Here we search for the share of Nb replaced by Ta that brings the formation energy of NbBrN (P3m1) to −0.499 eV/atom, to within 0.003 eV/atom. Each trial is a calculation with PBE+D3(BJ) in GPAW 26.7.0. Only 0, 25, 50, 75 and 100 % are available as settings for the runs, and any answer must be chosen from among them.

To get started, we calculate at 75 % and obtain −0.507 eV/atom.

That lies below the target, and one run alone cannot tell us the direction. A second run at 50 % gives −0.549 eV/atom.

That change moved the value away from the target. We therefore turn around and try 100 %, which gives −0.498 eV/atom.

This is close enough to −0.499 eV/atom to count as a match, so no further runs are needed. In total we made three runs.